**Screening crystals of space group R-3m by effective electron mass**

Which of 9 crystals of space group R-3m has an effective electron mass of 0.33 mₑ, within 0.01 mₑ? The effective electron mass is calculated with PBEsol in the unnamed code, one candidate at a time. From earlier calculations, the minimum direct gap is already known for each candidate:

\begin{tabular}{lr}
\hline
candidate & minimum direct gap (eV) \\
\hline
Si3Ge3N8 & 1.65 \\
Na4HgAs2 & 0.70 \\
Ca3Zn2O5 & 2.94 \\
AlAgO2 & 2.81 \\
Mg3ZnSn2O8 & 1.26 \\
Mg3ZnSi2O8 & 3.66 \\
YSc2Ga2N5 & 1.51 \\
LaCuO2 & 2.39 \\
Cs3K2AgSb2 & 1.46 \\
\hline
\end{tabular}

To pick the next candidate, we use a trend seen in earlier results for crystals of space group R-3m: a larger minimum direct gap mostly comes with a larger effective electron mass. As a first candidate, Ca3Zn2O5 gives 0.35 mₑ. The result is too high, so the search moves to a smaller minimum direct gap. For AlAgO2, with 2.81 eV, the value is 0.50 mₑ. Against the rule of thumb, AlAgO2 takes the result further from the target. Clearly minimum direct gap is not the only factor, and the search continues. With the value above the target, Si3Ge3N8 is chosen for its smaller minimum direct gap of 1.65 eV. It yields 0.33 mₑ. Here the search ends, since this is the crystal we wanted.